Which of 11 crystals that contain mercury reaches a formation energy of -0.6896 eV/atom, within 0.0200 eV/atom? To answer this, the formation energy is computed with PET-OMAD-S in UPET 0.3.1 for one candidate at a time. The following table lists the known mean atomic mass of each candidate.

\begin{tabular}{lr}
\hline
candidate & mean atomic mass (u) \\
\hline
HgS (wurtzite) & 116.33 \\
MgHgS2 (P4/mmm) & 72.25 \\
Zn3HgTe2S2 (P3m1) & 89.51 \\
Mg2HgSe2S (Cmc2\_1) & 73.20 \\
ZnHgSnSe3S (P1) & 93.38 \\
Hg4Se3S (P3m1) & 133.92 \\
Mg6HgTe7 (R3m) & 88.54 \\
Ti4HgPbC2 (P-6m2) & 77.91 \\
Cd3HgS4 (P-43m) & 83.26 \\
HgSnPb3S5 (I4mm) & 110.12 \\
HgPbTeS (P4/mmm) & 141.86 \\
\hline
\end{tabular}

The choice is guided by earlier results for crystals that contain mercury, where the formation energy is mostly higher when the mean atomic mass is higher.

For Mg2HgSe2S, the first crystal calculated, the formation energy is -0.9017 eV/atom. With the last result too low, ZnHgSnSe3S is chosen next for its higher mean atomic mass of 93.38 u. Its calculation gives -0.3886 eV/atom. Drawing a straight line through the two most recent results places the target near a mean atomic mass of 81.54 u. The nearest remaining crystal is Cd3HgS4, at 83.26 u, which yields -0.5199 eV/atom. With the last result too high, Ti4HgPbC2 is chosen next for its lower mean atomic mass of 77.91 u. Its calculation gives -0.6787 eV/atom. The result matches the target of -0.6896 eV/atom within the tolerance, so the search stops with this crystal.